The task is to find which of 8 crystals of space group R-3m that contain nitrogen has a Fermi velocity of 8.306 ×10⁵ m/s, within 0.200 ×10⁵ m/s. The Fermi velocity is calculated one candidate at a time with LDA in FLEUR MaX-R8.1. For the crystal structures, a relaxation with another method, PBEsol, was done first. For each candidate, the mean atomic mass is already known, as listed below.

| candidate | mean atomic mass (u) |
|---|---|
| Hf2AlN | 99 |
| Ti2CN | 30 |
| Ti2NO | 31 |
| Ti2AlN | 34 |
| Ca2N | 31 |
| Al2PN | 25 |
| Mo2N | 69 |
| Zr2CN | 52 |

Among crystals of space group R-3m that contain nitrogen, a higher mean atomic mass has mostly gone with a lower Fermi velocity in earlier results. I used that to guide the choice. I started with Ti2CN, which gives 6.070 ×10⁵ m/s. The value is too low. Going to a lower mean atomic mass leads to Al2PN at 25 u, which gives 8.242 ×10⁵ m/s. This is close enough to the target of 8.306 ×10⁵ m/s, so the search ends here, after two runs.